Which of the crystals of space group Cm comes closest to the wanted formation energy

Which of 12 crystals of space group Cm has a formation energy of -0.80 eV/atom, within 0.05 eV/atom? The formation energy is calculated with PBE+D3(BJ) in VASP, one candidate at a time. For each candidate, the volume per atom is already available from previous calculations.

| candidate | volume per atom (Å³) |
|---|---|
| Si2SeS3 | 24.635 |
| GeSnSb4Se8 | 26.029 |
| ScCuBr2Cl2 | 24.568 |
| Nb2PtSn2S10 | 20.987 |
| TaNbO4 | 12.375 |
| Pt2SnSe3S3 | 20.643 |
| In2BiSbTe6 | 31.443 |
| W3TeS5 | 18.764 |
| W4Te3Se5 | 21.493 |
| Mo2TeS3 | 19.036 |
| Bi3SbTe3S3 | 29.312 |
| BiSb3Se2S4 | 24.915 |

The choice is guided by earlier results for crystals of space group Cm. In these, a larger volume per atom mostly accompanies a higher formation energy.

The calculation for Nb2PtSn2S10, the first candidate, yields -0.69 eV/atom. To bring the value down, a candidate with a smaller volume per atom is taken: Pt2SnSe3S3, at 20.643 Å³. The result is -0.42 eV/atom. The value for Pt2SnSe3S3 went against the rule of thumb, away from the target. This shows that the volume per atom does not account for everything. The search carries on. A value above the target calls for a smaller volume per atom. The choice is Mo2TeS3, whose volume per atom is 19.036 Å³, and its result is -0.81 eV/atom. This is the crystal sought. The search ends after three runs.